Finding the share of Te replaced by Se that gives MoTe2 (single layer) the wanted lattice parameter a

The task is to find the share of Te replaced by Se at which the lattice parameter a of MoTe2 (single layer) reaches 3.45 Å, within 0.01 Å. We answer this with PBE calculations in CP2K 2026.2. Calculations are limited to this set: 0, 16.7, 50, 83.3 and 100 %.

The first setting is 100 %, which gives 3.34 Å. The first run, at the outermost setting, gave a value that is too low. With that, the search can only move in one direction. Next comes 50 %, with a result of 3.45 Å. This value is close enough to the target, and we stop after two runs.